The task is to pick, from 10 crystals of four elements, a crystal with a maximum zone-centre phonon frequency without LO shift of 737.8 cm⁻¹ within 20.0 cm⁻¹. We calculate the maximum zone-centre phonon frequency without LO shift with PET-OMat-S in UPET 0.3.1, one candidate at a time. We begin from the mean nearest-neighbour distance of each candidate, known from earlier calculations and shown in the table below.

| candidate | structure | mean nearest-neighbour distance (Å) |
|---|---|---|
| Ti2NbNiSi8 | Pmm2 | 2.49 |
| HfTa2NbN4 | Pmm2 | 2.24 |
| HfVRuN3 | I4mm | 2.05 |
| MnCrC2O6 | R-3 | 1.48 |
| GdCo2GeSn | I4mm | 2.53 |
| TiTa2CN2 | P-3m1 | 2.18 |
| SrCaAl7Ge | P4mm | 2.77 |
| KLaCr2O6 | P4/mmm | 2.08 |
| NiCu2Ag3Sn2 | Pm | 2.73 |
| Hf4In2CN | P-3m1 | 2.47 |

Since earlier results for crystals of four elements show that a larger mean nearest-neighbour distance mostly goes with a lower maximum zone-centre phonon frequency without LO shift, this trend serves as a guide in the search.

A first calculation for KLaCr2O6 yields a maximum zone-centre phonon frequency without LO shift of 512.3 cm⁻¹. The result is too low. Following the rule of thumb, we pick HfVRuN3, which has a smaller mean nearest-neighbour distance of 2.05 Å, and obtain 672.9 cm⁻¹. Being below the target, this points to a smaller mean nearest-neighbour distance, so we try MnCrC2O6 at 1.48 Å. It yields 1364.4 cm⁻¹. A search of this kind can end without a result, and this one did. The rule that steered the search, together with the values already obtained, places the wanted mean nearest-neighbour distance between 1.48 Å and 2.05 Å. None of the remaining candidates lies in that interval, and the closest result, 672.9 cm⁻¹, belonged to HfVRuN3.